The task is to find the biaxial strain in the (001) plane at which the density of AlAs (zinc blende) reaches 3.536 g/cm³, within 0.006 g/cm³. This is answered by calculations with PBE in VASP. Calculations can be carried out only at the following settings: -1.5, -0.75, 0, +0.75 and +1.5 %.

A first run is made at +0.75 %. It gives 3.566 g/cm³.

It is known that stretching a crystal usually lowers its density. As the value so far is too high, the next setting lies on the side this indicates, and the run at +1.5 % gives 3.539 g/cm³. This is within the tolerance, and the search ends here.